Among 15 films with (100) faces, I looked for one with an ionisation energy of 3.1 eV, within 0.1 eV, calculating the ionisation energy with PBEsol in VASP for one candidate at a time.

From earlier calculations, the band gap of every candidate is already known. The values are as follows.

```
candidate	crystal structure	film	band gap (eV)
LiGaS2(100)	Pna2_1	9.8 Å	2.47
ZrSiO4(100)	I4_1/amd	9.9 Å	4.25
KLaTi2O6(100)	I-42m	5.5 Å	3.09
In5SbP4(100)	I-4m2	4.3 Å	1.06
Ga4InAs5(100)	I-4	18.2 Å	0.79
YSc2InN4(100)	I4/mmm	11.6 Å	0.90
CdHgS2(100)	Pna2_1	14.3 Å	0.80
BaZnAsF(100)	P4/nmm	4.2 Å	1.05
Al2Ga3Sb4As(100)	Imm2	4.3 Å	0.77
Ga3In2As5(100)	C2	18.5 Å	0.84
In3As2P(100)	Imm2	8.5 Å	0.98
MgZn3CdSe5(100)	Imm2	8.2 Å	1.76
GaInSeS(100)	Pmn2_1	3.9 Å	1.09
BaCa2As2(100)	Cmc2_1	9.3 Å	0.45
Si2Ge2SnC(100)	Imm2	3.6 Å	0.79
```

The search was guided by a trend seen in earlier results for films with (100) faces, namely that a larger band gap mostly comes with a higher ionisation energy. I began with LiGaS2(100), whose ionisation energy came out as 6.1 eV. To bring the value down, the next crystal needed a smaller band gap. I took BaCa2As2(100), with 0.45 eV, and the result was 3.1 eV. At 3.1 eV, BaCa2As2(100) meets the target of 3.1 eV, and no further runs were needed after two runs.